We look for the biaxial strain in the (001) plane at which MgNb3 (Pm-3n) has a volume per atom of 17.878 Å³, within 0.010 Å³. The runs use PBEsol in VASP 6.6.1. The calculations are restricted to the settings -1, 0, +1 and +2 %.

The search begins at 0 %, where the value is 17.840 Å³. The value so far is too low. Since stretching a crystal usually gives it more volume, the next run uses +1 %. It gives 17.879 Å³. This meets the target 17.878 Å³ within the tolerance. The search ends, having taken two runs.